Which of 14 crystals of space group I4/mmm that contain platinum has a shear modulus of 58 GPa, to within 3 GPa? The shear modulus is obtained candidate by candidate from PET-OMat-S calculations in UPET 0.3.1. The volume per atom of every candidate is known from earlier calculations and is given in the following table.

| candidate | volume per atom (Å³) |
|---|---|
| Ag5AuPt6 | 16.56 |
| Co2Ni5Pt | 11.53 |
| MnCoNi4Pt2Mo8 | 13.69 |
| Mn2Co3Pt2 | 12.22 |
| Mn2CoNi12Pt | 11.41 |
| MnFe2Pt5 | 14.64 |
| AlCuPt2 | 14.09 |
| PtRu4 | 14.20 |
| CoPt2Si6 | 15.06 |
| Co4Pt5 | 13.73 |
| Cd2Pt10AsP | 16.44 |
| FePd4Pt3 | 15.10 |
| CaLiZr2Pt12 | 16.25 |
| Co2NiCu11Pt2 | 12.19 |

Earlier results for crystals of space group I4/mmm that contain platinum show that those with a larger volume per atom mostly have a lower shear modulus. This trend guides the choice of candidates.

The first candidate is Co2Ni5Pt, with a shear modulus of 97 GPa. As the result exceeds the target, the next candidate has a larger volume per atom. This is Co4Pt5, at 13.73 Å³, which gives 84 GPa. The value lies above the target. The search therefore moves to FePd4Pt3, with a larger volume per atom of 15.10 Å³, and obtains 58 GPa. This crystal thus meets the target of 58 GPa within the tolerance and ends the search after three runs.